Searching among crystals of space group Cm for a given mean nearest-neighbour distance

In this exercise, the mean nearest-neighbour distance of 11 crystals of space group Cm is calculated candidate by candidate with MACE-MPA-0+D3(BJ) in MACE 0.3.16, until one is found at 2.511 Å within 0.030 Å.

The mean atomic mass of each candidate is already known and is listed below.

```
candidate	mean atomic mass (u)
Ga3In3Sb4P2	91.88
ScAl3O6	22.19
Zn2Al2GaInO8	35.52
Ga3InO6	42.00
Ga3SbAsP	72.80
Hf3TiSe7S	97.35
Y7AlN8	47.59
Mg2Cd6Te3Se4S	90.86
Hf2TiSe3S3	81.99
LaScTa2O8	56.15
In2SeS	85.17
```

The choice is guided by a tendency seen in earlier results for crystals of space group Cm: a higher mean atomic mass mostly goes with a larger mean nearest-neighbour distance.

Starting with Zn2Al2GaInO8, we obtain 1.931 Å. As the result is too low, we proceed to In2SeS, whose mean atomic mass of 85.17 u is higher. The calculation gives 2.566 Å. Assuming a straight-line relation between the last two results, we arrive at a mean atomic mass of about 80.87 u. Taking Hf2TiSe3S3, at 81.99 u the nearest remaining, we find 2.520 Å. This crystal is therefore the one sought, and the search ends here.